We look for the biaxial strain in its plane that brings the electron affinity of BiSbTeSe2 (single layer) to 4.694 eV, with a tolerance of 0.020 eV. The calculations use optB86b-vdW as implemented in VASP. The crystal structures had been relaxed beforehand with r2SCAN. The choice is restricted to the settings -2, -1, 0, +1 and +2 %, since runs are possible at these values only.

A first calculation at +1 % yields 5.061 eV. The value is above the target. One run alone cannot tell us the direction, so we try +2 % next and obtain 5.175 eV.

From a linear estimate based on the last two runs, the target lies at about -2.2 %. Running at -2 %, the nearest available setting, yields 4.681 eV. This meets the tolerance, and the search ends here, having taken three runs in total.

All runs mentioned above appear in the table below, arranged in the order in which they were performed.

| strain (%) | electron affinity (eV) |
|---|---|
| 1 | 5.061 |
| 2 | 5.175 |
| -2 | 4.681 |